The question is at which biaxial strain in the (001) plane the in-plane stress of CaMgSi2O6 (C2/c) reaches 2.0 GPa, within 0.5 GPa. I answered it with MACE-MPA-0+D3(BJ) calculations in MACE. Any run would have to use one of -2, -1, +1 and +2 %.

I started at −2 %. That gives −5.4 GPa. Right now the value is too low. Since more stretching needs more tensile stress, I moved to +1 %. The value there is 2.3 GPa. That is within the tolerance, so the search stops here. By interpolation between the runs, 2.0 GPa falls at about +0.88 %.